The goal is to find, among 11 crystals that contain tantalum, one with a band gap of 3.84 eV ± 0.20 eV. Each candidate is calculated with HSE06@PBE in GPAW. Structure relaxation was done earlier, with PBE.

The candidates and their known mean atomic masses are listed here.

```
candidate           mean atomic mass (u)
LuTaO4 (I-4m2)                      70.0
Ta2O5 (I4/mmm)                      63.1
Ba2TaBiS6 (R-3)                     85.7
TaPb2BiO6 (Amm2)                    90.0
Li2TaOF5 (P3_1)                     34.0
CsNaTa2O6 (P4/mmm)                  61.4
TaInSi2O8 (I-4m2)                   40.0
TaSbS5 (Pm)                         66.1
TaAgO3 (R3c)                        67.4
TaN (I4_1md)                        97.5
KLaTaBiO6 (P4mm)                    66.4
```

The choice of candidate follows a trend seen in earlier results for crystals that contain tantalum: a higher mean atomic mass mostly comes with a smaller band gap.

The first candidate is TaInSi2O8, with a band gap of 5.56 eV. Above the target, so the search turns to a higher mean atomic mass. CsNaTa2O6, at 61.4 u, yields 3.80 eV. This crystal meets the target of 3.84 eV within tolerance, so the search stops.